At which biaxial strain in the (001) plane does the maximum zone-centre phonon frequency without LO shift of Ba2HfTiO6 (Fm-3m) reach 751 cm⁻¹, within 2 cm⁻¹? We answer this with PET-OMat-S calculations in UPET. Only the settings -1.2, 0, +1.2 and +2.4 % are available for runs.

We start at +2.4 % and obtain 729 cm⁻¹.

Since the first run already sat at the end of the range and fell short of the target, only settings on one side are left. Next is 0 %: 751 cm⁻¹. This meets the target of 751 cm⁻¹ within tolerance, and the search ends after two runs in total.